Density of SiGe3 (P3m1) as a function of biaxial strain in the (0001) plane

For SiGe3 (P3m1), we searched for the biaxial strain in the (0001) plane at which the density equals 4.498 g/cm³ to within 0.009 g/cm³, using PBE as implemented in CP2K. The setting can take only the values -2.25, -1.5, -0.75 and 0 %, and no other values were available for the calculations.

The first run, at 0 %, gives 4.440 g/cm³. At this point the value is too low. It is known that stretching a crystal usually lowers its density. Following this, we chose -0.75 %, which gives 4.499 g/cm³. This is within the tolerance, so the search is complete.